The aim is to find, among 8 films that contain silicon, one with an ionisation energy of 6.9 eV to within 0.2 eV. Candidates are calculated one after another using LDA in VASP 6.6.1. The calculations start from structures previously relaxed with PBEsol. Each candidate's band gap, from earlier calculations, appears in the table below.

| candidate | crystal structure | film | band gap (eV) |
|---|---|---|---|
| SiGeO4(110) | C222_1 | 15.0 Å | 3.884 |
| MgSiN2(11-20) | P3m1 | 10.8 Å | 1.667 |
| Sr2Ca2SiGe(100) | Pmn2_1 | 9.8 Å | 0.204 |
| BaTlSiH(11-20) | P3m1 | 9.0 Å | 0.399 |
| Si3Ge2(001) | C2/m | 16.0 Å, H-capped | 0.861 |
| Si2GeC(010) | Cm | 3.4 Å | 0.829 |
| SiS2(110) | I-42d | 9.7 Å | 2.353 |
| ZrSiO4(001) | I4_1/a | 7.8 Å | 4.139 |

Guided by earlier results for films that contain silicon, in which a larger band gap mostly came with a higher ionisation energy, the search picks its candidates accordingly. Calculation begins with Si3Ge2(001), which gives 4.8 eV. Since the result falls short of the target, the next candidate is SiS2(110), with a larger band gap of 2.353 eV. Its result is 6.9 eV. At 6.9 eV, the result for SiS2(110) lies within the tolerance, completing the search after two runs.